# A survey of point defects in crystals that contain carbon for a target defect formation energy

There are 13 point defects in crystals that contain carbon to choose from, and the aim is a defect formation energy of 1.820 eV, within 0.200 eV. Each candidate's defect formation energy is computed separately at the PET-OMat-S level in UPET. The table below lists the outward shift of the neighbours of each candidate, taken from calculations carried out previously.

| candidate | crystal structure | defect | mean outward shift of neighbours (Å) |
|---|---|---|---|
| Fe8CN | Fm-3m | N vacancy, cell of 39 atoms | −0.05 |
| ScTaInC | P-6m2 | C vacancy, cell of 31 atoms | 0.03 |
| Ti2CN | R-3m | C-on-N antisite, cell of 28 atoms | −0.01 |
| C | P6_3/mmc | C vacancy, cell of 47 atoms | 0.12 |
| Zr2CS | P6_3/mmc | Zr vacancy, cell of 31 atoms | 0.11 |
| TaVC2 | R-3m | Ta vacancy, cell of 27 atoms | 0.01 |
| TaNbVC3 | C2/m | C vacancy (next to 2 Nb, 1 Ta and 3 V), cell of 23 atoms | 0.09 |
| Si3Ge7C4 | R3m | Ge vacancy (site 5 of 7), cell of 41 atoms | −0.37 |
| TaNbC | P2/m | C vacancy (next to 3 Nb and 3 Ta), cell of 23 atoms | 0.04 |
| Si3GeSnC3 | Cm | Si-on-Ge antisite, cell of 32 atoms | −0.03 |
| Zr2CN | P4/mmm | Zr vacancy (next to 2 C and 4 N), cell of 31 atoms | 0.10 |
| Sc2BC2 | I4/mmm | B vacancy, −0.75% biaxial strain in the (001) plane, cell of 24 atoms | 0.31 |
| Ga2CS | R3m | Ga vacancy (4-fold site), cell of 27 atoms | 0.38 |

In earlier results for point defects in crystals that contain carbon, the outward shifts of the neighbours and defect formation energies have mostly risen together, a larger outward shift of the neighbours usually meaning a higher defect formation energy. The selection follows this pattern.

First in line is the Ge vacancy in Si3Ge7C4, with a calculated defect formation energy of −1.281 eV.

Being too low, the result points towards a larger outward shift of the neighbours. The choice falls on the Si-on-Ge antisite in Si3GeSnC3 (−0.03 Å), which gives −0.199 eV.

The value lies below the target, and the C vacancy in C, whose outward shift of the neighbours of 0.12 Å is larger, is tried next. The result is 5.170 eV.

A straight line through the last two results puts the target at an outward shift of the neighbours of about 0.03 Å. Of the remaining candidates, the C vacancy in ScTaInC comes nearest (0.03 Å), and it gives 2.906 eV.

The two most recent results, taken as lying on a straight line, indicate an outward shift of the neighbours of approximately −0.01 Å. The C-on-N antisite in Ti2CN, with −0.01 Å, is closest to this and yields 1.800 eV.

This is the crystal that was looked for, and no further candidates need be examined.